**The formation energy of crystals that contain cadmium: a screening study**

PET-MAD-S 1.6+D3(BJ) calculations in UPET 0.3.1, done one candidate at a time, are used to find which of 10 crystals that contain cadmium has a formation energy within 0.08 eV/atom of -2.36 eV/atom. The following table lists the candidates together with their known mean atomic mass.

| candidate | mean atomic mass (u) |
|---|---|
| CdCu2SnSe4 (I-42m) | 84.3 |
| Na2CdCl2F2 (P4/mmm) | 38.2 |
| KCdF3 (cubic perovskite) | 41.7 |
| ZnCdGeS4 (Imma) | 54.1 |
| Zn4CdSe4S (Imm2) | 72.2 |
| Cd8Te3Se5 (Cm) | 104.8 |
| Cd4Te3Se (P-43m) | 113.9 |
| CdHgSeS (P3m1) | 106.0 |
| ZnCdSiS4 (Imma) | 47.7 |
| ZnCdTe2 (P-4m2) | 108.2 |

Earlier results for crystals that contain cadmium show that those with a higher mean atomic mass mostly have a higher formation energy, and we use this to guide the choice.

1. Starting with CdHgSeS, we obtain -0.51 eV/atom.
2. The result lies above the target, so we pick KCdF3, whose mean atomic mass of 41.7 u is lower. Its result is -2.72 eV/atom.
3. From a straight line through the two most recent results, the target corresponds to a mean atomic mass of about 52.2 u. The closest remaining crystal is ZnCdGeS4 (54.1 u), with a result of -0.61 eV/atom.
4. A linear estimate from the last two results places the target near a mean atomic mass of 43.8 u. The nearest remaining candidate is ZnCdSiS4 (47.7 u), which yields -0.73 eV/atom.

After four runs, we stop the search without having found the crystal we were looking for. The rule we followed, together with the values obtained so far, places the wanted mean atomic mass between 41.7 u and 47.7 u. No candidate left on the list lies in that interval. The nearest value we obtained was -2.72 eV/atom, for KCdF3.